Among 11 crystals of space group P1, we look for one whose longitudinal speed of sound comes to 5.136 km/s, with a tolerance of 0.100 km/s. We compute the longitudinal speed of sound candidate by candidate, using PET-OMAD-S in UPET 0.3.1.

Each candidate comes with a known mean atomic mass, listed in the table below.

```
candidate     mean atomic mass (u)
HfSi2Ge2SnN8                    44
Ga2CuAgSe4                      78
GaAg2BSe3S                      71
Zr2HfSi3N8                      40
AlGaInSb3                       96
ZnCdHg10Te12                   155
InAgTeSe                       107
Si8Ge2SnC                       42
ZrHf2Si3N8                      46
Si8GeSn                         42
Te2Se7                          90
```

The choice follows a trend from earlier results. In crystals of space group P1, the longitudinal speed of sound is mostly lower when the mean atomic mass is higher.

The first candidate is AlGaInSb3, and its longitudinal speed of sound is 3.800 km/s.

To raise the result, we look for a crystal with a lower mean atomic mass. GaAg2BSe3S, at 71 u, gives 3.984 km/s.

This is below the target, so we pick a crystal with a lower mean atomic mass next: HfSi2Ge2SnN8, with a mean atomic mass of 44 u. It gives 6.509 km/s.

A linear estimate from the last two results points to a mean atomic mass of about 59 u. ZrHf2Si3N8 comes closest among those left, with 46 u, and gives 6.093 km/s.

For the target of 5.136 km/s, the rule and the results so far narrow the mean atomic mass to the range between 46 u and 71 u. None of the remaining candidates lies in that range, so the search finds no crystal. ZrHf2Si3N8's value of 6.093 km/s is the closest I obtain.